Calculations with PBEsol in VASP are used to determine the strain along [010] under uniaxial stress at which the density of W2MoO9 (Cmmm) equals 5.614 g/cm³, within a tolerance of 0.008 g/cm³. Only the settings -2, -1, 0, +1 and +2 % can be used in the calculations.

At 0 %, the calculation yields 5.598 g/cm³.

The value obtained so far is too low. Since stretching a crystal usually lowers its density, the next run uses -1 %, which gives 5.639 g/cm³. The results for the neighbouring settings -1 % and 0 % enclose the target of 5.614 g/cm³, but both miss the tolerance. Of the two, 0 % is closer, at 5.598 g/cm³. A linear fit between them suggests that the target would be met at about -0.4 %.